**Reaching a wanted density in AlGaPN (P3m1): a scan of the strain along [11-20] under uniaxial stress**

The question here is which strain along [11-20] under uniaxial stress brings the density of AlGaPN (P3m1) to 3.718 g/cm³ within 0.005 g/cm³. It is answered with PET-OMat-S calculations in UPET. At settings other than -2.4, -1.2, 0, +1.2 and +2.4 %, no runs could be done.

The search begins at 0 %, and the result there is 3.691 g/cm³. Up to this point the value was too low. It is known that stretching a crystal usually lowers its density, so the search moved to −1.2 % and obtained 3.715 g/cm³. This is within the tolerance, so the search ended after two runs.